The task was to identify, among 12 crystals of space group P2/m that contain tin, a crystal with a lattice parameter b of 4.178 Å ± 0.050 Å. I calculated candidates one by one using SevenNet-0 in SevenNet.

Below, each candidate is shown with its mean atomic mass, known in advance.

| candidate | mean atomic mass (u) |
|---|---|
| Cu3AuSn4 | 108 |
| Ni3Ag3Au2Sn4 | 114 |
| Sn4Pb2Te3Se3 | 126 |
| Sn4TeSeS2 | 93 |
| ZrGe2SnO8 | 40 |
| Cu4SiSnO8 | 38 |
| Mg4SiSnO8 | 27 |
| HgSnPb2S4 | 108 |
| Si3SnO8 | 28 |
| Ge3SnO8 | 39 |
| WGe2SnO8 | 48 |
| SiGe2SnO8 | 35 |

Earlier results for crystals of space group P2/m that contain tin link the two properties: a higher mean atomic mass mostly means a larger lattice parameter b. I pick the candidate accordingly.

I started with HgSnPb2S4 and obtained 4.092 Å.

Since the value falls short of the target, I took Ni3Ag3Au2Sn4, whose mean atomic mass is higher at 114 u. The result was 4.190 Å.

This is the crystal the search was meant to find, and no further candidates need checking.